**A search among crystals of the Cu3Au type that contain nickel for a prescribed mean nearest-neighbour distance**

For 14 crystals of the Cu3Au type that contain nickel, the mean nearest-neighbour distance is computed candidate by candidate with PET-OMat-S in UPET 0.3.1 until one reaches 2.516 Å within 0.010 Å. For guidance, the already known mean atomic mass of the candidates is tabulated below.

| candidate | mean atomic mass (u) |
|---|---|
| FeNi3 | 57.98 |
| Ni3Pd | 70.62 |
| Ni3Au | 93.26 |
| MnNi3 | 57.75 |
| Ni3Sn | 73.70 |
| Cd3Ni | 98.98 |
| GaNi3 | 61.45 |
| Zn3Ni | 63.71 |
| Be3Ni | 21.43 |
| Ni3Ge | 62.18 |
| NiRu3 | 90.48 |
| NiW3 | 152.55 |
| Ni3Si | 51.04 |
| NiMo3 | 86.64 |

Earlier results for crystals of the Cu3Au type that contain nickel show that a higher mean atomic mass mostly accompanies a larger mean nearest-neighbour distance. This trend guides the choice of candidates.

Initial candidate: Cd3Ni, with 2.953 Å. This is above the target, so the next candidate has a lower mean atomic mass: Be3Ni, with a mean atomic mass of 21.43 u. It gives 2.284 Å. From a linear fit to the last two results, the target corresponds to a mean atomic mass near 48.32 u. Ni3Si, at 51.04 u, is calculated next: 2.475 Å. The last two points, taken as linear, give a mean atomic mass of about 57.40 u for the target. The nearest remaining candidate, MnNi3 with 57.75 u, gives 2.515 Å. The crystal therefore matches the target of 2.516 Å within tolerance, after four runs.